# Target minimum direct gap for Li2TaSbO6 (P4/m): search over pressure

The aim is to find the pressure at which the minimum direct gap of Li2TaSbO6 (P4/m) reaches 2.69 eV, within 0.01 eV. This is determined by calculations with PBE in VASP 6.6.1. Calculations are available only at the following settings: 0, 3, 6 and 12 GPa.

The search starts at 0 GPa, with a result of 2.45 eV.

The first run used the extreme setting at one end of the available range, and its value was already too low. Only settings on one side of it could therefore raise the value, and the next run used 3 GPa, which gave 2.53 eV.

The result approached the target without reaching it. The next run, at 6 GPa, continues in that direction and gives 2.59 eV.

From a straight line through the two latest runs, the target lies at about 11.0 GPa. The nearest setting available is 12 GPa. It gives 2.69 eV.

This is within the tolerance, and the search was stopped after four runs.